## Volume per atom among crystals that contain germanium

Which of 16 crystals that contain germanium has a volume per atom of 20.899 Å³, within 0.700 Å³? Candidates are calculated one after another with LDA in CP2K 2026.2.

The table lists the candidates with their known mean atomic masses.

\begin{tabular}{lr}
\hline
candidate & mean atomic mass (u) \\
\hline
Mn5FeGe2 (Amm2) & 59 \\
MgGeN2 (Pna2\_1) & 31 \\
Sc4GeO8 (C2/m) & 29 \\
YGaGe2Te5 (R3m) & 105 \\
Mg2SiGeN4 (Pc) & 26 \\
Si6GeC5 (P3m1) & 25 \\
Ti2SiGe (Pmma) & 49 \\
Si3Ge5Sn2 (Imm2) & 68 \\
GePb5C4 (R3m) & 116 \\
YMgGe (Cmcm) & 62 \\
GeSnTe2 (Pm) & 112 \\
Si7Ge4C (Cm) & 42 \\
Ge5C3 (Pmm2) & 50 \\
GeSn2C (R3m) & 81 \\
Ge5SnC6 (P31m) & 46 \\
Si4Ge3Sn4C5 (P3m1) & 54 \\
\hline
\end{tabular}

The choice is guided by earlier results for crystals that contain germanium: those with a higher mean atomic mass mostly have a larger volume per atom.

Si7Ge4C comes first. Its volume per atom is 18.363 Å³.

The value is below the target. A candidate with a higher mean atomic mass, Si4Ge3Sn4C5 at 54 u, gives 16.361 Å³.

With Si4Ge3Sn4C5, the result moves the wrong way, which shows that mean atomic mass alone does not decide the outcome. Since the result falls short of the target, GeSn2C follows, its mean atomic mass being higher at 81 u. The result is 20.838 Å³.

This is the crystal the search was looking for, found after three runs.